This record asks which of 12 crystals that contain bromine has a band gap of 4.9 eV, to within 0.2 eV. The band gap is calculated for one candidate at a time with HSE06@PBE in GPAW 26.7.0. Structures were taken as relaxed with r2SCAN prior to the calculations reported here. For reference, the mean atomic mass of every candidate is given below.

\begin{tabular}{lrr}
\hline
candidate & structure & mean atomic mass (u) \\
\hline
CsGeBr2Cl & Cm & 80.16 \\
Na2AgSbBr6 & Fm-3m & 75.50 \\
Li2BrCl & P4/mmm & 32.31 \\
Cs2AgBiI2Br4 & I4/mmm & 115.61 \\
Na2IBr & P4/mmm & 63.20 \\
SnPbBr2F2 & P4mm & 87.29 \\
Cs2SnBr3Cl3 & R3m & 81.18 \\
CsSnBr3 & Pnma & 98.27 \\
Cs2SnBr6 & Fm-3m & 95.99 \\
MgInBr3 & Pnma & 75.77 \\
K5Br2Cl3 & C2/m & 46.16 \\
K2BrCl & Cm & 48.39 \\
\hline
\end{tabular}

For crystals that contain bromine, earlier results link a higher mean atomic mass to a smaller band gap in most cases, so candidates were chosen with this in mind.

A first calculation for CsGeBr2Cl returns 1.9 eV. To bring the value up, a candidate with a lower mean atomic mass is needed. K5Br2Cl3, whose mean atomic mass is 46.16 u, gives 5.8 eV. On a linear estimate the target corresponds to a mean atomic mass of about 54.01 u. Among those left, K2BrCl lies closest with 48.39 u. Its result is 5.8 eV. Too high. Moving to a higher mean atomic mass, the search takes Na2IBr, at 63.20 u, which returns 4.8 eV. This crystal is therefore the one sought, and the search ends here.